Target: a band gap of 0.62 eV, within 0.06 eV, from a pool of 13 crystals that contain indium. Each run covers one candidate, using r2SCAN in GPAW 26.7.0.

Known values of the formation energy, taken from earlier calculations, are given for all candidates in the table.

```
candidate    structure  formation energy (eV/atom)
LiIn2Ge          F-43m                       0.011
Al2In4As3N3       P3m1                      −0.183
InTlS2          I4/mcm                      −0.699
InB3N4           P-43m                      −0.269
AlInAg2Te4         I-4                      −0.409
AlInSe3            R-3                      −0.782
Al2GaInSb4       P-42m                      −0.252
In6SbAs5          P3m1                      −0.357
InSb         NiAs type                      −0.020
Al8In2As5P5         Cm                      −0.621
AlGaInSb3           P1                      −0.242
InTe         NiAs type                      −0.374
In2TeSe           Fmmm                      −0.458
```

The choice is guided by earlier results for crystals that contain indium: where the formation energy is higher, the band gap is mostly smaller.

1. We start with InSb, which gives 0.00 eV.
2. The value lies below the target. Next is Al2In4As3N3, whose formation energy of −0.183 eV/atom is lower, and it gives 0.00 eV.
3. With the result too low, we turn to In6SbAs5, which has a lower formation energy (−0.357 eV/atom). Result: 0.00 eV.
4. Below target, so we choose a lower formation energy. In2TeSe (−0.458 eV/atom) gives 0.15 eV.
5. A linear estimate based on the last two results gives a formation energy of about −0.774 eV/atom. Of the remaining crystals, AlInSe3 is closest at −0.782 eV/atom, and its result is 0.66 eV.

This crystal is the one sought, so the search ends after five runs.